# Matching a target elastic constant C12 across crystals that contain sodium

The goal is an elastic constant C12 of 67.13 GPa, within 3.00 GPa, among 11 crystals that contain sodium. We calculate candidates one by one with MACE-MPA-0 in MACE 0.3.16.

The following table gives the formation energy of the candidates, taken from earlier calculations.

```
candidate  structure  formation energy (eV/atom)
NaLiNbO2        P3m1                       −1.75
NaCrS2          R-3m                       −0.94
NaZnP         P4/nmm                       −0.42
Na2PtH4       I4/mmm                       −0.44
Na3TaS4        P-43m                       −1.08
NaSn2BiO6         R3                       −1.69
KNa2CuO2        I4mm                       −1.22
Na2NbBiO6         R3                       −1.93
Na2TaNbO6       P4mm                       −2.68
NaIn2         I4/mmm                       −0.11
BaNa2S2        P-3m1                       −1.48
```

Among crystals that contain sodium, a higher formation energy mostly goes with a lower elastic constant C12, according to earlier results. This guides which candidate we try.

The first candidate is BaNa2S2, and its elastic constant C12 comes out as 22.19 GPa. Since the value is too low, we try Na2TaNbO6, which has a lower formation energy (−2.68 eV/atom). It gives 129.98 GPa. From the last two points, a straight line gave about −1.98 eV/atom for the formation energy at the target. Na2NbBiO6, with −1.93 eV/atom, was nearest among those left and gave 74.24 GPa. Fitting a straight line to the last two results gives about −1.83 eV/atom for the formation energy. The closest candidate left is NaLiNbO2 (−1.75 eV/atom), which yields 69.16 GPa. That makes this crystal the one we want, and we stop here.